Among 9 crystals of space group Cm that contain phosphorus, we look for one with an effective hole mass of 0.256 mₑ, within 0.007 mₑ. The effective hole mass is calculated with PBEsol in GPAW 26.7.0 for one candidate after another. Before these calculations, the structures were relaxed with a different method, r2SCAN. The band gap of each candidate is known from earlier calculations and is listed below.

| candidate | band gap (eV) |
|---|---|
| B4AsP3 | 1.03 |
| Al5GaAs5P | 1.32 |
| Al5InAs3P3 | 1.38 |
| Al5As4P | 1.35 |
| Al2In4As3P3 | 0.60 |
| Al2AsP | 1.28 |
| Ga5As4P | 0.70 |
| Al4In2As3P3 | 1.20 |
| AlGaIn4As3P3 | 0.30 |

A useful guide comes from earlier results for crystals of space group Cm that contain phosphorus. Those with a larger band gap mostly have a larger effective hole mass, so we pick candidates with this in mind.

Starting with Al5GaAs5P, we obtain 0.222 mₑ. Too low, then, and so the next candidate should have a larger band gap. We take Al5InAs3P3 (1.38 eV) and find 0.281 mₑ. This is too high, so we turn to a crystal with a smaller band gap: Al5As4P, whose band gap is 1.35 eV. It gives 0.255 mₑ. The search is finished, since this crystal comes close enough to 0.256 mₑ. It took three runs.